The aim here is to find, among 13 crystals of space group P-3m1, one with a Debye temperature of 832.4 K to within 20.0 K. Each candidate gets its own MACE-MPA-0 calculation in MACE, one after the other. We already have the volume per atom for all candidates from earlier work, as follows.

| candidate | volume per atom (Å³) |
|---|---|
| ScCrAu2O4 | 13.398 |
| Ti4Nb2CN5 | 10.035 |
| Au2PtSnO4 | 15.260 |
| Al3Rh2Ir | 13.567 |
| YSc2N3 | 12.625 |
| Ni5Pd | 11.815 |
| TiNb2N3 | 10.449 |
| Na3Bi2PS6 | 22.709 |
| Li2ZrN2 | 10.384 |
| MgScAu6 | 18.191 |
| AlGaAg2O4 | 12.016 |
| Ir2RuSi6 | 15.572 |
| NiRu2 | 13.154 |

For crystals of space group P-3m1, past results suggest that a lower Debye temperature usually comes with a larger volume per atom. We pick candidates with that in mind.

1. Starting with Na3Bi2PS6, we get a Debye temperature of 285.6 K.
2. To bring the value up to the target, we chose a crystal with a smaller volume per atom, namely Al3Rh2Ir at 13.567 Å³. The result is 457.4 K.
3. Since we fell short, the next candidate is Ti4Nb2CN5, whose volume per atom is smaller at 10.035 Å³. It comes out at 819.2 K.

That matches the target of 832.4 K, so this crystal is our answer and the search is done.